## Looking for a target band gap among crystals that contain bismuth

Out of 11 crystals that contain bismuth, we want the one with a band gap of 0.96 eV, give or take 0.08 eV. Each candidate gets its own HSE06@PBE run in GPAW 26.7.0. The structures weren't relaxed with the same method. That was done beforehand with PBEsol. We don't have to calculate the mean atomic mass. It's already known for every candidate:

\begin{tabular}{lr}
\hline
candidate & mean atomic mass (u) \\
\hline
Ba2TaBiO6 (Pmm2) & 76 \\
BiAsS4 (I4\_1/a) & 69 \\
AlBiO3 (R32) & 57 \\
BiSbSe3 (Cc) & 114 \\
BiSbSe3 (Pnma) & 114 \\
NbBiO4 (Cmmm) & 61 \\
SrMg2Bi2 (P-3m1) & 111 \\
BaLiBi (P-6m2) & 118 \\
BiOF (R-3m) & 81 \\
AuBiO2 (P3m1) & 109 \\
Bi3AsS3 (R3m) & 114 \\
\hline
\end{tabular}

Earlier results for crystals that contain bismuth show a pattern. Those with a higher mean atomic mass mostly have a smaller band gap. We use that to pick the next candidate.

For NbBiO4, the band gap is 2.72 eV. That's our starting point.

Too high. So next we want a higher mean atomic mass. That's SrMg2Bi2, at 111 u. It gives 1.18 eV.

Draw a straight line through the last two results. Target at a mean atomic mass of about 118 u. So we take BaLiBi, whose mean atomic mass is 118 u. That gives 0.92 eV.

So this is the crystal we were looking for.